The question is which of 10 crystals with the Heusler structure that contain tin has a Fermi velocity of 6.97 ×10⁵ m/s, within 0.40 ×10⁵ m/s. The Fermi velocity is calculated with r2SCAN in VASP, one candidate at a time. The calculations rest on structures relaxed earlier with PBE. Known values of mean atomic mass for the candidates are as follows.

| candidate | mean atomic mass (u) |
|---|---|
| AuPt2Sn | 176.5 |
| Ag2AuSn | 132.9 |
| LiPd2Sn | 84.6 |
| NiAg2Sn | 98.3 |
| CoAg2Sn | 98.3 |
| VNi2Sn | 71.8 |
| Cu2AuSn | 110.7 |
| Mn2WSn | 103.1 |
| Ni2AuSn | 108.3 |
| VCo2Sn | 71.9 |

Within crystals with the Heusler structure that contain tin, those with a higher mean atomic mass have mostly shown a higher Fermi velocity in earlier results, and the selection follows this rule.

Calculation starts with Ag2AuSn, whose Fermi velocity comes out at 11.66 ×10⁵ m/s. Since the result exceeds the target, the next choice is NiAg2Sn, whose mean atomic mass of 98.3 u is lower. It yields 6.50 ×10⁵ m/s. A linear estimate from the last two results places the target near a mean atomic mass of 101.5 u. The closest remaining candidate is Mn2WSn (103.1 u), which yields 2.95 ×10⁵ m/s. The result for Mn2WSn moved away from the target, against the rule of thumb, so the mean atomic mass is not all that matters. The search continues. The next candidate, Cu2AuSn, has a higher mean atomic mass of 110.7 u, chosen because the last result was too low. Its result is 11.42 ×10⁵ m/s. A straight line through the last two results puts the target at a mean atomic mass of about 106.7 u. Of the remaining candidates, Ni2AuSn comes nearest with 108.3 u and gives 6.81 ×10⁵ m/s. This crystal is the one sought, which ends the search after five runs.